Calculations with PBE in GPAW, performed for one candidate at a time, were used to find which of 12 crystals of space group P-4m2 that contain carbon has a maximum zone-centre phonon frequency without LO shift of 612 cm⁻¹, within 10 cm⁻¹.

The volume per atom of each candidate, known from earlier calculations, is listed in the following table.

| candidate | volume per atom (Å³) |
|---|---|
| ScInCdC2 | 17.6 |
| Si3C | 14.9 |
| ScInSnC2 | 20.9 |
| WSiC2 | 12.0 |
| PbC3 | 12.2 |
| ScInHgC2 | 18.2 |
| TaSiC2 | 12.5 |
| ScZnInC2 | 15.6 |
| NbSiC2 | 12.5 |
| HfSiC2 | 13.3 |
| Ge3C | 17.6 |
| Si2GeC | 15.4 |

Earlier results for crystals of space group P-4m2 that contain carbon show that those with a larger volume per atom mostly have a lower maximum zone-centre phonon frequency without LO shift, and this trend guided the choice of candidates.

For ScInSnC2, the first candidate, the calculated maximum zone-centre phonon frequency without LO shift is 423 cm⁻¹. With the value below the target, we turned to ScInCdC2, whose volume per atom is smaller at 17.6 Å³, giving 440 cm⁻¹. The result falls short of the target. Moving to a smaller volume per atom, we calculated HfSiC2 (13.3 Å³) and obtained 735 cm⁻¹. Following the linear estimate of about 15.1 Å³ for the volume per atom, the next candidate was Si3C (14.9 Å³), which yields 612 cm⁻¹. With this result within the tolerance, the crystal meets the target of 612 cm⁻¹, and no further candidates were examined.